Tuning the mean nearest-neighbour distance of Al3GaInAs5 (R3m) by biaxial strain in the (0001) plane

This section determines, by PBE calculations in the unnamed plane-wave code, the biaxial strain in the (0001) plane that brings the mean nearest-neighbour distance of Al3GaInAs5 (R3m) to 2.501 Å within 0.001 Å. The set of permitted settings is restricted to -0.75, 0, +0.75 and +1.5 %.

At 0 % the calculation yields 2.495 Å. Present result: too low. Relevant relation: stretching a crystal usually moves its atoms apart. Next setting: +0.75 %. Result at +0.75 %: 2.498 Å. A straight line through the two most recent runs puts the target at roughly +1.50 %. The next run uses +1.5 %, the closest possible setting, and yields 2.501 Å. The tolerance is met, and no further runs are needed. The search took three runs.